The aim was to find, among 16 crystals that contain copper, a crystal whose mean nearest-neighbour distance equals 2.600 Å to within 0.040 Å. Each candidate was calculated in turn using WC in SIESTA.

The mean atomic mass, which is already known for every candidate, is listed below.

\begin{tabular}{lr}
\hline
candidate & mean atomic mass (u) \\
\hline
Cu7AuO4 (P2/m) & 58.8 \\
ZnNiCu2 (P4/mmm) & 62.8 \\
Ta2CuAu (Pmmm) & 155.6 \\
InCuAg2 (P3m1) & 98.5 \\
MnCu2SnS4 (I-42m) & 53.6 \\
CoCu (WC type) & 61.2 \\
Ga3CuP2Te2 (P-4m2) & 73.7 \\
NiCu2SnS4 (I-42m) & 54.1 \\
CuAgPdSn (F-43m) & 99.1 \\
Al2Ni2CuAg5 (Pm) & 77.4 \\
Cu3Sn (Pmmn) & 77.3 \\
Cu4SiCO6 (C2) & 32.5 \\
InCuTe2 (R-3m) & 108.4 \\
InCuSe2 (I-42d) & 84.1 \\
Li4CuAsF3 (P6/mmm) & 24.8 \\
AlCuAgPd (F-43m) & 76.2 \\
\hline
\end{tabular}

Among crystals that contain copper, earlier results show that a higher mean atomic mass generally goes with a larger mean nearest-neighbour distance. This trend guided the choice of candidates.

We began with Li4CuAsF3, for which the mean nearest-neighbour distance was calculated to be 2.006 Å. To raise the value, a candidate with a higher mean atomic mass was selected. Al2Ni2CuAg5, with 77.4 u, gave 2.637 Å. This crystal thus satisfies the target of 2.600 Å and concludes the search.